## Choosing the biaxial strain in the (11-20) plane that gives Ge3N4 (P6_3/m) a wanted volume per atom

This search concerns Ge3N4 (P6_3/m) and its volume per atom. The target is 12.8 Å³, with a tolerance of 0.1 Å³. The setting to vary is the biaxial strain in the (11-20) plane, and the runs use PBEsol in VASP 6.6.1. Calculations are available only at 0, +1, +2 and +3 %.

We begin with a run at 0 %. This gives 12.4 Å³. The current value is too low. From physics, stretching a crystal usually gives it more volume. The search therefore moves to +2 %. This run gives 12.6 Å³. The direction was right, but the step was too short. We go further, to +3 %. This gives 12.8 Å³. That meets the target of 12.8 Å³. No further runs are needed.